## Exercise: screening crystals of four elements by Young's modulus

The task is to find, among 9 crystals of four elements, one whose Young's modulus is 60 GPa to within 8 GPa. Each candidate is calculated in turn with MACE-MPA-0+D3(BJ) in MACE.

From earlier calculations we already know the mean nearest-neighbour distance of every candidate. These values are collected in the following table.

| candidate | structure | mean nearest-neighbour distance (Å) |
|---|---|---|
| In4TeSe2S | R3m | 2.6756 |
| Li2TiTeO6 | R3 | 1.9294 |
| HfSi2SnO8 | Immm | 1.8412 |
| ZrHf2Ti2S10 | C2 | 2.4591 |
| Ca2SiGeN4 | I-4 | 1.9366 |
| Ca2TaBiO6 | C2/m | 2.1002 |
| SbAsTe2Se | R3m | 2.8844 |
| NaSc2AgO4 | C2/m | 2.1996 |
| Ba2ZrPbO6 | Fm-3m | 2.2906 |

For crystals of four elements, earlier results suggest that the Young's modulus tends to be lower when the mean nearest-neighbour distance is larger. We let this guide the search. For the first candidate, Li2TiTeO6, we obtain a Young's modulus of 232 GPa. We are above the target, so we move to ZrHf2Ti2S10, with a larger mean nearest-neighbour distance of 2.4591 Å. Its result is 65 GPa. This crystal meets the requirement, and we stop here after two runs.